We vary the share of Ni replaced by Pt for Ni (fcc). The goal is a lattice parameter a of 3.622 Å, within 0.020 Å. The calculations use MEAM in LAMMPS. The calculations can be done only at 0, 25, 75 and 100 %.

A first run at 0 % gives 3.521 Å.

The first run sits at one end of the available settings. Its value is too low. Settings on one side remain to be tried. Next comes 75 %, with a result of 3.833 Å.

The last two runs give a linear estimate of about 24 %. The nearest available setting is 25 %. There we get 3.630 Å.

The run at 25 % gives 3.630 Å. That is close enough to 3.622 Å. We needed three runs in total.